Question: which biaxial strain in the (11-20) plane gives Zn2TeSe (P3m1) a density of 5.830 g/cm³, within 0.005 g/cm³? It is answered by runs with PBEsol+U in VASP 6.6.1. Results can be obtained for -1.5, -1, -0.5 and 0 %, and for no other settings.

Run one is made at 0 % and gives 5.732 g/cm³. Known from physics: stretching a crystal usually lowers its density. With the current value too low, the search moves to -1 % and obtains 5.800 g/cm³. Drawing a straight line through the last two results puts the target at about -1.44 %, so -1.5 % is run next and gives 5.833 g/cm³. That result is close enough to the target of 5.830 g/cm³, and the search stops after three runs.